**Biaxial strain in the (001) plane as a means of setting the mean nearest-neighbour distance of Al3Ga3Fe2 (P2/m)**

Calculations with PBE, run in GPAW 26.7.0, are used to locate the biaxial strain in the (001) plane at which the mean nearest-neighbour distance of Al3Ga3Fe2 (P2/m) comes to 2.3893 Å, with a tolerance of 0.0004 Å. Calculations are available at 0, +0.5, +1 and +1.5 % and at no other settings.

A first calculation is made at +1 % and returns 2.3865 Å.

The value so far is too low. Since stretching a crystal usually moves its atoms apart, the next setting is +1.5 %, which gives 2.3891 Å. Since this falls within the tolerance, the search is complete.